# GaAs (zinc blende): setting the band gap by means of biaxial strain in the (001) plane

Calculations with PBEsol in VASP 6.6.1 are carried out at several settings of biaxial strain in the (001) plane in order to determine where the band gap of GaAs (zinc blende) reaches 0.57 eV, within 0.01 eV. Runs can be carried out at -4.5, -3, -1.5 and 0 % only.

An initial calculation at 0 % yields 0.43 eV. At the extreme setting used first, the computed value is too low. The remaining settings lie on a single side, and -1.5 % is taken next. It gives 0.49 eV. Fitting a straight line to the two most recent runs gives an estimate of about -3.5 %. The nearest setting that can be used is -3 %, where the result is 0.54 eV. A straight line through the last two runs reaches the target at about -3.9 %. The nearest available setting is -4.5 %, which gives 0.58 eV. This value agrees with the target of 0.57 eV within the tolerance, so no further run is required.

For reference, all runs described above are summarised below in chronological order.

| strain (%) | band gap (eV) |
|---|---|
| 0 | 0.43 |
| -1.5 | 0.49 |
| -3 | 0.54 |
| -4.5 | 0.58 |